Search over strain along [0001] under uniaxial stress for a target maximum zone-centre phonon frequency without LO shift in Mg2ZnO3 (P-3m1)

The search described below seeks the strain along [0001] under uniaxial stress at which Mg2ZnO3 (P-3m1) has a maximum zone-centre phonon frequency without LO shift of 644.7 cm⁻¹, within 0.5 cm⁻¹, with every run done with r2SCAN+D4 in the unnamed code. Runs are available at -1.6, -0.8, 0, +0.8 and +1.6 % and at no other settings, which means the setting in question can only be one of these.

The search begins at +0.8 %, where the result is 637.1 cm⁻¹. Since the value is too low and one run cannot indicate the direction, a second calculation is carried out at 0 %, with a result of 640.0 cm⁻¹. A straight line through the last two runs reaches the target at about −1.30 %, so the nearest available setting, −1.6 %, is taken next and gives 645.0 cm⁻¹. Since the value is within the tolerance, the search ends at this run, having used three runs in total.